Which of 14 crystals that contain tantalum has a density of states near the Fermi level of 0.890 states/eV per atom, within 0.040 states/eV per atom? The density of states near the Fermi level is calculated with PBEsol in VASP, one candidate at a time. Earlier calculations give the following values of mean nearest-neighbour distance for the candidates:

```
candidate   structure  mean nearest-neighbour distance (Å)
TaW4             R-3m                               2.7361
TaCo3Ru3Mo       P4mm                               2.5717
SrTaNiAs2       I-4m2                               2.6518
Li2TaO2         P-3m1                               1.9047
TiTaV2C4         C2/m                               2.0857
TaWGe            P3m1                               2.6473
ZrTi2TaSi4         Pm                               2.5002
TiTa           P4/nmm                               2.7973
Ta3Nb3Ge2         R32                               2.6299
ZrTaNb2N4      P4/mmm                               2.1889
HfTaWC3          P3m1                               2.2137
TaNb2CN2        P-6m2                               2.2115
ScTaNb2Mn2       Imm2                               2.6255
Ta2Mo3         I4/mmm                               2.7311
```

Among crystals that contain tantalum, those with a larger mean nearest-neighbour distance have mostly had a higher density of states near the Fermi level in earlier results, and the choice of candidates follows this.

For Ta3Nb3Ge2, the first candidate, the density of states near the Fermi level is 1.216 states/eV per atom. This is too high, so a crystal with a smaller mean nearest-neighbour distance comes next: TaCo3Ru3Mo, with 2.5717 Å. It gives 0.876 states/eV per atom. The value falls inside the tolerance, so the search stops with this crystal.